We search 13 crystals that contain indium for one with a band gap of 1.7 eV (to within 0.1 eV), calculating candidates one by one with HSE06 in VASP 6.6.1. Structural relaxation was done separately, with r2SCAN.

The table below gives the known mean atomic mass of every candidate.

| candidate | mean atomic mass (u) |
|---|---|
| InTlTe2 (I4/mcm) | 143.60 |
| In2Ge2O7 (C2/m) | 44.26 |
| In4Sb2AsP (P3m1) | 101.09 |
| In2TeS4 (I4/m) | 69.35 |
| AlGaIn2Sb2As2 (Cm) | 89.96 |
| In2AsP (Ima2) | 83.88 |
| In2SbAs (P-6m2) | 106.58 |
| Ga5InAs2N4 (P3m1) | 55.78 |
| Ga2In3Sb5 (C2) | 109.27 |
| Cs2InAgCl6 (Fm-3m) | 70.12 |
| AlGa2InP4 (Amm2) | 50.64 |
| In2O (Pn-3m) | 81.88 |
| AlGa4In3P8 (Pm) | 56.13 |

We are guided by a trend from earlier results for crystals that contain indium: a higher mean atomic mass mostly comes with a smaller band gap.

In4Sb2AsP comes first, and its band gap is 0.0 eV.

The result is below the target. Next is AlGa4In3P8, with a lower mean atomic mass of 56.13 u, giving 1.7 eV.

This is the crystal we were after, which completes the search.